The aim is to find the share of Co replaced by Ni at which the formation energy of ZrCo6Si6 (P6/mmm) reaches −0.6736 eV/atom, within 0.0001 eV/atom. Calculations with PBEsol in SIESTA answer this. The set of possible settings was limited to 0, 16.7, 50, 83.3 and 100 %.

We begin at 50 %. The result is −0.6742 eV/atom. This undershoots the target. To learn which way to move, we try 0 %. The result is −0.6900 eV/atom.

That step led away from the target. So the next setting is 83.3 %, in the opposite direction. The result is −0.6736 eV/atom. The tolerance is met, and the search stops after three runs.